I am searching for the biaxial strain in the (10-10) plane that brings the volume per atom of PtRu9 (P-6m2) to 13.564 Å³, within 0.020 Å³. Each run is a PET-MAD-S 1.6 calculation in UPET. I can only run the calculations at -1.5, -1, -0.5 and 0 %.

First setting tried: -0.5 %. Result: 13.611 Å³. Result is too high. From physics, stretching a crystal usually gives it more volume. Next I ran -1.5 %, and it gave 13.430 Å³. The results at -1.5 % and -0.5 % bracket the target. I ran -1 % between them and got 13.521 Å³. I have to stop without a match. The target of 13.564 Å³ falls between the results for -1 % and -0.5 %, and no setting lies between those two. Neither result is close enough. -1 % comes nearest, at 13.521 Å³. Interpolating linearly, the target would be reached at about -0.76 %.